The task: find, among 17 crystals that contain tungsten, a crystal whose formation energy comes within 0.06 eV/atom of −0.87 eV/atom. VASP 6.6.1 computes one candidate after the other with PBEsol. The table below shows the mean nearest-neighbour distance of every candidate, taken from earlier calculations.

| candidate | structure | mean nearest-neighbour distance (Å) |
|---|---|---|
| Zn2WGeO6 | R3 | 1.9036 |
| Ta2W3Mo | Cmm2 | 2.7239 |
| Rh2WMo | P4/mmm | 2.7207 |
| Nb3Al2W3 | R32 | 2.5930 |
| TiCuW | P4/nmm | 2.6203 |
| Co3WSi4 | R3 | 2.3138 |
| Ta4WC5 | R-3m | 2.2067 |
| TiTa2WSi4 | Pmm2 | 2.5912 |
| TaW4N5 | P-6m2 | 2.1830 |
| WSnO5 | Pmn2_1 | 1.8865 |
| WSiGe4O8 | P2/m | 1.9079 |
| CuWPb2Se6 | I4/m | 2.5815 |
| CaWS4 | I4_1/a | 2.3178 |
| Ti3W2MoSi3 | I4mm | 2.6394 |
| MnFeW4B4 | P4/m | 2.1254 |
| AlWN2 | R-3m | 2.0447 |
| W4Mo3 | C2/m | 2.7216 |

Earlier data on crystals that contain tungsten suggest that the mean nearest-neighbour distance and the formation energy rise together: a larger mean nearest-neighbour distance mostly comes with a higher formation energy. The choice of candidates follows this.

WSiGe4O8 goes first, with a formation energy of −1.62 eV/atom.

The result falls short. The next candidate, Co3WSi4, has a larger mean nearest-neighbour distance of 2.3138 Å and yields −0.46 eV/atom.

Drawing a straight line through the latest two points, we expect the target at a mean nearest-neighbour distance of about 2.1703 Å. TaW4N5, with 2.1830 Å, is the nearest choice and returns −0.50 eV/atom.

Since the value lies above the target, we choose AlWN2 for its smaller mean nearest-neighbour distance, 2.0447 Å. Its result is −0.82 eV/atom.

With that, the search finds its crystal and ends.